**Screening crystals of two elements for a target longitudinal speed of sound**

The aim here is to find which of 10 crystals of two elements has a longitudinal speed of sound of 6.16 km/s within 0.10 km/s, calculating the longitudinal speed of sound with MACE-MPA-0 in MACE 0.3.16 for one candidate at a time. The following table gathers the volume per atom of the candidates, taken from earlier calculations.

| candidate | volume per atom (Å³) |
|---|---|
| ScBi (rock salt) | 27.3 |
| V7Fe (I4/mmm) | 12.9 |
| AuO2 (I4_1/amd) | 14.5 |
| Fe3Au (Cu3Au type) | 13.5 |
| FeMo (CsCl type) | 13.4 |
| TaC (rock salt) | 11.2 |
| HfB2 (P6/mmm) | 10.0 |
| In4C3 (R-3m) | 17.3 |
| PtW3 (Pm-3n) | 15.5 |
| GeSb7 (R3m) | 31.3 |

Earlier results for crystals of two elements show that those with a larger volume per atom mostly have a lower longitudinal speed of sound, and this guided the choice of candidates.

1. For AuO2, the first candidate, the calculated longitudinal speed of sound is 3.79 km/s.
2. Being too low, the result leads to HfB2, a candidate with a smaller volume per atom of 10.0 Å³. Its calculation gives 7.02 km/s.
3. A linear estimate from the two latest results places the target near a volume per atom of 11.2 Å³, so TaC, whose volume per atom of 11.2 Å³ is the closest among those remaining, is next. It gives 6.83 km/s.
4. To bring the value down, the search moves to a larger volume per atom and takes FeMo (13.4 Å³), which gives 5.08 km/s.
5. The two most recent results, joined by a straight line, point to a volume per atom near 12.0 Å³, and V7Fe, with 12.9 Å³ the closest of those left, gives 6.80 km/s.

After five runs, the search closes without finding the crystal. The rule that guided it, applied to the values obtained, calls for a volume per atom from 12.9 Å³ to 13.4 Å³, but no remaining candidate has a volume per atom in that range. The closest value came from V7Fe, which gave 6.80 km/s.